Among 11 crystals that contain bismuth, we look for a crystal whose density equals 6.890 g/cm³ within 0.200 g/cm³. Each candidate is calculated in turn with PBE in VASP 6.6.1. The following table gives the mean atomic mass of each candidate, available before the search.

| candidate | structure | mean atomic mass (u) |
|---|---|---|
| Mn4Bi3As | P-6m2 | 115.2 |
| Sr2BiH | P4/mmm | 96.3 |
| RbBiSe2 | R-3m | 113.1 |
| LuAlBi2O6 | P4/mmm | 71.6 |
| CsZr2BiO6 | P4/mmm | 62.0 |
| CuBi | NiAs type | 136.3 |
| AlNiPdBi | Pmn2_1 | 100.3 |
| CoBiTe | P2/m | 131.8 |
| Sr4Bi2PN | Amm2 | 101.7 |
| Bi7Sb | R3m | 198.1 |
| InAgAu3Bi | P-6m2 | 170.4 |

The choice follows a trend from earlier results for crystals that contain bismuth: those with a higher mean atomic mass mostly show a higher density.

A first calculation for InAgAu3Bi gives 13.204 g/cm³. Being above the target, this points to a crystal with a lower mean atomic mass, and LuAlBi2O6, at 71.6 u, yields 9.077 g/cm³. This is too high, so we turn to a crystal with a lower mean atomic mass: CsZr2BiO6, with 62.0 u, gives 6.950 g/cm³. The result identifies this crystal as the one sought.